Screening of crystals that contain niobium for a given effective hole mass

Which of 10 crystals that contain niobium has an effective hole mass of 1.7 mₑ, within 0.1 mₑ? Effective hole mass is calculated for one candidate at a time with WC in SIESTA 5.4.2. Input structures: relaxed with r2SCAN.

Values of the band gap, known from earlier calculations, are:

```
candidate       structure  band gap (eV)
Y3NbO7               Cmcm          2.845
Ba3MgNb2O9          P-3m1          2.732
NbRhGe       half-Heusler          0.645
La2YNbO7             Ama2          2.956
NbRhSi       half-Heusler          0.418
NbRhPb       half-Heusler          0.748
LaY5Nb2O14           C2/m          2.909
ScNbPb2O6            Amm2          2.733
La3Y3Nb2O14            C2          2.852
Nb2O5                Pbam          2.464
```

In earlier results for crystals that contain niobium, band gap and effective hole mass mostly rise together: a larger band gap means a larger effective hole mass. This informs which candidate is tried. For LaY5Nb2O14, the first candidate, the calculation gives 1.9 mₑ. Too high. Next candidate with a smaller band gap: Ba3MgNb2O9 (2.732 eV), result 1.2 mₑ. Fitting a straight line to the last two points gives a band gap of about 2.858 eV. La3Y3Nb2O14, at 2.852 eV, is the nearest match left. It yields 1.7 mₑ. The crystal sought has been found, after three runs.